The aim is to determine the biaxial strain in the (001) plane at which the mean nearest-neighbour distance of MgRu6As2P2 (Amm2) reaches 2.4372 Å to within 0.0010 Å. The question is addressed through calculations with PBE in VASP 6.6.1. Runs were possible at -1, 0, +1 and +2 % only, and the discussion below is confined to these settings.

Beginning at 0 %, the first run returns 2.4408 Å. At −1 %, the calculation gives 2.4351 Å. This setting was selected because the preceding value was too high and because stretching a crystal usually moves its atoms apart. The search ends without a setting that meets the tolerance. The settings −1 % and 0 % are adjacent, and their results enclose the target of 2.4372 Å, but both lie outside the permitted deviation. The closest result is that of −1 %, namely 2.4351 Å. Interpolating linearly between the two gives an estimate of about −0.6 %.